Our aim is a density of 6.845 g/cm³ for Ti4Al3CoCu8 (P4/mmm), within 0.030 g/cm³. The setting to vary is the pressure, and each run is a PBEsol calculation in the unnamed code. Runs can be done at 0, 4, 8, 12 and 16 GPa, but not at any setting in between or beyond.

The search begins at 0 GPa, with a result of 6.646 g/cm³. Physics helps here: pressure raises the density. As the current value is too low, we move to 4 GPa. The result is 6.824 g/cm³. This result is close enough, so no further runs are needed.